## Finding the pressure that gives TaGaNi3Cu3 (Pmmm) a chosen lattice parameter b

The lattice parameter b of TaGaNi3Cu3 (Pmmm) is to be brought to 3.817 Å, within 0.004 Å, by a suitable choice of pressure. The calculations use AM05 in VASP. For this question the available settings are 0, 4, 8 and 12 GPa. No other values can be computed.

Starting at 0 GPa, the calculation gives 3.868 Å. Here the value is too high, and pressure usually shortens the lattice parameters. This points to 8 GPa as the next setting, which yields 3.815 Å. The result lies within the tolerance, and the search stops here. By interpolation between the runs, the setting for exactly 3.817 Å is about 7.70 GPa.